### Setting the biaxial strain in the (001) plane to match a wanted mean nearest-neighbour distance for Cu4SeSO2 (P2)

The question here is at which biaxial strain in the (001) plane the mean nearest-neighbour distance of Cu4SeSO2 (P2) reaches 2.0622 Å, within 0.0007 Å. We answer it with PET-OMat-S calculations in UPET 0.3.1. You can choose from -2.25, -1.5, -0.75 and 0 %. Other settings cannot be run.

We start at −2.25 % and get 2.0487 Å. The current result is too low. It is known that stretching a crystal usually moves its atoms apart, so the search continues with −1.5 %. This gives 2.0523 Å.

A straight line through the last two runs reaches the target at about +0.56 %. The nearest available setting is 0 %, which gives 2.0618 Å. That is close enough to 2.0622 Å, and the search ends after three runs.

All runs are summarised in the following table, kept in the order in which they ran.

```
strain (%)  mean nearest-neighbour distance (Å)
−2.25                                    2.0487
−1.5                                     2.0523
0                                        2.0618
```